This search asks at which biaxial strain in the (0001) plane Cd4TeSe2S (P3m1) reaches a density of 5.26 g/cm³, within 0.01 g/cm³. UPET 0.3.1 with PET-OMat-S supplies the values. The available runs use -1, -0.5, 0, +0.5 and +1 %, and nothing lies in between.

At 0 %, the first calculation yields 5.23 g/cm³. So far the value is too low. We know that stretching a crystal usually lowers its density. This points to -1 % as the next setting, and it yields 5.29 g/cm³. Drawing a straight line through the last two results, we expect the target at about -0.50 %. The closest setting we can use is -0.5 %, which yields 5.26 g/cm³. This lies within the tolerance, so the search stops after three runs.